Finding the share of Sb replaced by As that gives NaSc3HgSb4 (P-43m) a chosen mean nearest-neighbour distance

For NaSc3HgSb4 (P-43m), the mean nearest-neighbour distance should reach 2.71 Å, within 0.01 Å. The share of Sb replaced by As needed is found with PBE in the unnamed code. The choice is limited to 0, 25, 50, 75 and 100 %, since runs are possible only there.

The search starts at 0 %, which gives 2.91 Å. At the first setting, which lies at one end of those available, the value is too high. It follows that the next candidate is 25 %. This run gives 2.78 Å. Through the last two results, a straight line meets the target at about 38 %, so the next run is at 50 %. It gives 2.75 Å.

A straight line through the last two runs reaches the target at about 83 %. The nearest available setting, 75 %, gives 2.73 Å. By a straight line through the last two points the target lies at about 100 %. The run at 100 %, nearest to it, gives 2.71 Å. That is close enough to 2.71 Å. The search needed five runs in all.